The task is to find the share of Cl replaced by Br that gives CuCl (zinc blende) a volume per atom of 20.13 Å³ within 0.20 Å³. Each run is an r2SCAN calculation in the unnamed code. Only 0, 25, 50, 75 and 100 % are available as settings for the runs.

At 50 %, the first calculation gives 20.86 Å³. The result lies above the target, so a second point is needed to find the direction. At 75 % the value is 21.73 Å³.

From the last two runs, a linear estimate lands at about 29 %. At 25 %, the closest setting available, the result is 20.03 Å³. The value is acceptably close to 20.13 Å³, so no further runs are needed.